The question here is which thickness of a film with (10-10) faces gives Nb2C (CdI2 type) a mean nearest-neighbour distance of 2.124 Å, within 0.002 Å. We calculate the mean nearest-neighbour distance with MACE-MPA-0, using MACE. Only the settings 5.4, 8.1, 10.8 and 13.5 Å are open to us for calculations.

We start at 8.1 Å and obtain 2.149 Å. The value lies above the target. Since a single run does not tell us the direction, we try 13.5 Å next and obtain 2.168 Å. We reverse the direction and run at 5.4 Å, on the other side, which gives 2.123 Å. Since the value is within the tolerance, the search ends.